# Matching a wanted volume per atom within crystals that contain iodine

The goal is a crystal with a volume per atom of 45.37 Å³. A deviation of up to 0.70 Å³ is accepted. There are 10 crystals that contain iodine to choose from. We calculate them one by one with PET-MAD-S 1.6 in UPET.

Each candidate is listed below with its known mean atomic mass.

| candidate | mean atomic mass (u) |
|---|---|
| CsPbI3 (I4/mcm) | 144.2 |
| Cs2AuAsI6 (Fm-3m) | 129.9 |
| CsPbIBr2 (Amm2) | 125.4 |
| MgScS2I (I-4m2) | 52.1 |
| Sb2Se8I (I422) | 91.1 |
| Rb2CdPbI6 (P4/mmm) | 125.2 |
| KLiIBr (R3m) | 63.2 |
| Cs2SnI6 (Fm-3m) | 127.3 |
| CsTlIBr (P4/mmm) | 136.0 |
| Pb2SbI (P4/mmm) | 165.8 |

The choice follows a trend seen in earlier results for crystals that contain iodine. Those with a higher mean atomic mass mostly have a larger volume per atom.

For CsPbI3, the first candidate, the volume per atom is 49.22 Å³. This is too high. So a crystal with a lower mean atomic mass is next: CsPbIBr2, with a mean atomic mass of 125.4 u. It gives 44.75 Å³. This meets the target of 45.37 Å³, so the search ends here.